This search looks for a crystal with a maximum zone-centre phonon frequency without LO shift of 739 cm⁻¹, within 20 cm⁻¹, among 13 crystals that contain niobium. The maximum zone-centre phonon frequency without LO shift is calculated with optB88-vdW in CP2K, one candidate at a time.

The following table lists the volume per atom of each candidate. These values come from earlier calculations.

| candidate | structure | volume per atom (Å³) |
|---|---|---|
| NbAs | WC type | 18.077 |
| TaNbC2 | P-6m2 | 11.279 |
| NbMoN2 | P-6m2 | 10.725 |
| NbN | rock salt | 10.972 |
| NbWSeS3 | P3m1 | 19.730 |
| NbN | NiAs type | 10.778 |
| KNbO3 | Amm2 | 13.194 |
| NbSnS4 | P-6m2 | 21.257 |
| RbNbO3 | Amm2 | 13.948 |
| KNbO3 | R3m | 13.250 |
| NbWTe4 | P-6m2 | 27.997 |
| NbRu3 | Cu3Au type | 14.959 |
| NbB2 | P6/mmm | 9.402 |

For crystals that contain niobium, earlier results show a trend. Where the volume per atom is larger, the maximum zone-centre phonon frequency without LO shift is mostly lower. The choice of candidates follows this trend.

Candidate one is NbSnS4. It yields 364 cm⁻¹.

The target is higher than this result. The next choice is NbMoN2, whose volume per atom is smaller, at 10.725 Å³. It gives 563 cm⁻¹.

Since the value is too low, the next crystal needs a smaller volume per atom. NbB2 has a volume per atom of 9.402 Å³. Its calculated value is 750 cm⁻¹.

This crystal is the one that was looked for. The search ends here.